The target is an electron affinity of 3.396 eV, within 0.200 eV, and the candidates are 13 single layers that contain oxygen. Calculations with rev-vdW-DF2 in VASP are run for one candidate after another. For each candidate, the band gap is already known from previous calculations and is listed below.

```
candidate	band gap (eV)
CrWO6	0.146
NiO2	1.295
BiClO	2.752
Bi2S2O	0.967
SbBrO	1.770
Ge3Sb2O9	3.973
MoSnO5	2.472
AlClO	5.777
SnPbCl2O2	2.097
WBr2O2	0.664
BiIO	1.508
AgNO2	1.181
V2PbO6	2.204
```

In earlier results for single layers that contain oxygen, the electron affinity mostly falls as the band gap rises, so that a larger band gap goes with a smaller electron affinity. The candidates are chosen accordingly.

For the first candidate, MoSnO5, the calculation gives 5.992 eV.

The result is above the target. The search therefore moves to a crystal with a larger band gap, Ge3Sb2O9 (3.973 eV), which gives 2.543 eV.

To bring the value up, the next candidate should have a smaller band gap. The choice is BiClO, at 2.752 eV, which gives 4.881 eV.

The search ends here without a match. Judging by the results so far and the rule that guided the search, the wanted crystal should have a band gap between 2.752 eV and 3.973 eV, yet none of the untried candidates falls in that range. The closest result came from Ge3Sb2O9, at 2.543 eV.